# Finding the biaxial strain in the (11-20) plane at which CdZnS2 (P3m1) reaches a given minimum direct gap

We want to find the biaxial strain in the (11-20) plane that brings the minimum direct gap of CdZnS2 (P3m1) to 1.02 eV, with a tolerance of 0.04 eV, using LDA calculations in SIESTA. The setting cannot be varied freely here, because results can be obtained at 0, +1.5, +3 and +4.5 % and at no other values.

At +1.5 %, the starting point, the result is 1.28 eV. Because the value is too high and one point fixes no direction, we take a second point at 0 %, where we find 1.45 eV.

We went the wrong way, so we now calculate at +3 %, on the opposite side, and get 1.10 eV. That moved towards the target without reaching it, so the next run goes on to +4.5 % and yields 0.90 eV. The settings +3 % and +4.5 % are neighbours among those available, and the target of 1.02 eV lies between their results, yet neither result falls within the tolerance. The closer of the two is +3 %, with 1.10 eV. A straight line drawn between the two results would reach the target at about +3.6 %.